The question addressed here is which of 8 crystals of space group Cmc2_1 reaches a density of 5.7 g/cm³, allowing a deviation of 0.1 g/cm³. Candidates were calculated singly with PET-OMAD-S in UPET.

For every candidate, the mean atomic mass is known beforehand and given below.

| candidate | mean atomic mass (u) |
|---|---|
| Cd3TeSe2 | 103.8 |
| B3P2N | 18.1 |
| MoAsP | 67.3 |
| MgCd2Se3 | 81.0 |
| Mg2HgSe2S | 73.2 |
| Cd3TeS2 | 88.2 |
| Al3As2N | 40.8 |
| Al2O3 | 20.4 |

Earlier results for crystals of space group Cmc2_1 show that those with a higher mean atomic mass mostly have a higher density. This tendency guides the choice of the next candidate. Starting with Al3As2N, the result is 3.9 g/cm³. As the result falls short of the target, the search moves to a higher mean atomic mass. The next candidate, MgCd2Se3 (81.0 u), yields 4.9 g/cm³. The next candidate is Cd3TeSe2, selected for its higher mean atomic mass of 103.8 u, since the previous value was too low. Its result is 5.7 g/cm³. The result falls within the tolerance, so this crystal is the one that was looked for, and the search ends after three runs.